SrTiO3 (cubic perovskite): the strain along [111] under uniaxial stress that gives a band gap of 1.77 eV within 0.01 eV is sought. Each run uses PBEsol in SIESTA. The grid of settings is fixed at 0, +0.8, +1.6 and +2.4 %, so every run has to use one of these.

Starting at 0 %: 1.80 eV. Starting at an end of the range gave a value that was too high. That leaves settings on one side only. The next run uses +1.6 % and gives 1.75 eV. A straight line through the last two runs reaches the target near +0.96 %. Nearest available setting +0.8 % gives 1.78 eV. That meets the target of 1.77 eV within tolerance. Search closed after three runs.